Which of 11 crystals that contain lithium has an effective electron mass of 0.108 mₑ, within 0.020 mₑ? Effective electron mass is calculated for one candidate at a time with PBEsol in Quantum ESPRESSO.

For each candidate, the minimum direct gap from earlier calculations is listed below.

```
candidate         structure  minimum direct gap (eV)
Li2CuI3               P-3m1                      1.8
LiTaSe2            P6_3/mmc                      1.5
Li3N               P6_3/mmc                      2.1
Li2Si2O5             I4_1/a                      4.4
KLiTaNbSe6               R3                      0.5
Li3GaN2            I4_1/amd                      1.7
LiAgS          half-Heusler                      0.4
LiGaSe2               I-42d                      2.1
Li5BrCl4               Immm                      5.5
Li4Hf2SiGeO10         P-4m2                      4.8
Li4I2O               I4/mmm                      4.4
```

Among crystals that contain lithium, a larger minimum direct gap has mostly gone with a larger effective electron mass in earlier results, and the search uses this.

The search starts with Li2CuI3, which gives 0.469 mₑ. Since the value is above the target, LiAgS is chosen for its smaller minimum direct gap (0.4 eV). Result: 0.101 mₑ. This crystal fits the search, which ends after two runs.